Strontium-doped crystals screened for substitution energy

Which of 12 strontium-doped crystals has a substitution energy of 2.762 eV within 0.300 eV? Candidates are calculated one after the other with MACE-MPA-0 in MACE 0.3.16.

Values of change in volume per atom for each candidate, from earlier calculations, are listed below.

```
candidate	crystal structure	defect	change in volume (%)
BaAu5	P6/mmm	Sr-doped, cell of 36 atoms	-0.681
Sc2AlInN4	P2/m	Sr-doped, −0.5% biaxial strain in the (001) plane, cell of 32 atoms	1.893
KAuC2N2	R-3	Sr-doped, cell of 36 atoms	-0.952
KNbO3	P4mm	Sr-doped, cell of 40 atoms	-1.211
NaScO2	R-3m	Sr-doped, +4.5% biaxial strain in the (0001) plane, cell of 28 atoms	1.958
Ba3Hf2SnO9	P4/mmm	Sr-doped, cell of 30 atoms	-0.769
LaNbO4	I4_1/a	Sr-doped, cell of 24 atoms	1.687
BaMn2As2	I4/mmm	Sr-doped, cell of 25 atoms	-1.303
LaYScAlO6	R3	Sr-doped, cell of 40 atoms	0.851
CaPd5	P6/mmm	Sr-doped, +1.6% biaxial strain in the (0001) plane, cell of 36 atoms	0.124
Ba2ScNbO6	Fm-3m	Sr-doped, cell of 40 atoms	4.295
BaSi2	P6/mmm	Sr-doped, cell of 36 atoms	-0.792
```

In earlier results for strontium-doped crystals, change in volume per atom and substitution energy mostly increase together. Candidates are chosen accordingly. Starting with Sr-doped Ba2ScNbO6, the result is 4.882 eV. Since the value is above the target, Sr-doped Sc2AlInN4 is chosen next for its smaller change in volume per atom of 1.893 %. It yields 4.844 eV. Above target. Next is Sr-doped CaPd5, with a smaller change in volume per atom (0.124 %). Result: -0.033 eV. From a straight line through the two most recent results, the target lies at a change in volume per atom of about 1.138 %. The next run is therefore Sr-doped LaYScAlO6 (change in volume per atom 0.851 %), giving 2.556 eV. The result matches the target, which identifies this crystal as the one sought and ends the search.